Target: a volume per atom of 27.17 Å³ for InAs (zinc blende), within 0.08 Å³. Setting: pressure. Method: r2SCAN in VASP 6.6.1. Calculations are available only at 0, 1, 2, 3 and 4 GPa.

A first run at 1 GPa yields 28.03 Å³. The value so far is too high. Since pressure lowers the volume per atom, the next run uses 3 GPa. It gives 27.21 Å³. It matches the target of 27.17 Å³ within the tolerance. No further runs are needed.